Using PBE in VASP, candidates from 16 crystals of space group R3m are calculated one after the other until one has a volume per atom within 1.000 Å³ of 35.980 Å³.

Already available for every candidate is the mean atomic mass, listed here.

```
candidate	mean atomic mass (u)
GeSn6Pb9	165.61
In2B3Sb4P	78.01
NdV16Ga12	61.93
InGaZnO4	44.85
CaTiO3	27.19
TiPbSb2	124.65
Y4Fe9Ge5	67.85
AlAgO2	41.71
Mg2ZnBeTe4	79.18
LiSnTeSe	83.06
ZrNbSiC	56.06
VWCN	65.20
Li2ZnCdP2	42.27
Si4Ge5Pb	68.27
Ge4Te3Se	94.04
LiCuHBr	37.85
```

Earlier results for crystals of space group R3m show that those with a higher mean atomic mass mostly have a larger volume per atom. This guides the choice among the candidates.

The search starts with LiSnTeSe, whose volume per atom comes out at 25.260 Å³.

Since this falls short, a candidate with a higher mean atomic mass is chosen: TiPbSb2 (124.65 u), which returns 36.648 Å³.

Close enough to 35.980 Å³. This crystal is the one, found after two runs.